# Finding the strain along [001] under uniaxial stress that gives WO3 (ReO3 type) the wanted mean nearest-neighbour distance

Calculations with Quantum ESPRESSO at the PBEsol level are employed to determine the strain along [001] under uniaxial stress at which the mean nearest-neighbour distance of WO3 (ReO3 type) equals 1.9038 Å within 0.0010 Å. In practice this question can only be addressed at -2, -1, 0, +1 and +2 %, since these are the only settings at which runs are possible.

At −1 %, the initial calculation yields 1.8949 Å. The result so far was too low, and since stretching a crystal usually moves its atoms apart, the next run used 0 %, which gave 1.9039 Å. This lies within the tolerance, and the search ended there.